At which share of Ga replaced by Al does the lattice parameter c of Ga3InSb2AsP (Cm) reach 7.3949 Å, within 0.0020 Å? We answer this with SevenNet-l3i5 calculations in SevenNet. Calculations are available only at 0, 33.3, 66.7 and 100 %.

A first calculation at 0 % returns 7.3512 Å. The opening run at the edge of the range produced a value that is too low. With one side excluded, the search continues at 66.7 %, which yields 7.3841 Å.

A linear estimate from the last two points places the target near 89 %. We run the closest setting, 100 %, and obtain 7.3957 Å. This lies within the tolerance, and the search ends after three runs.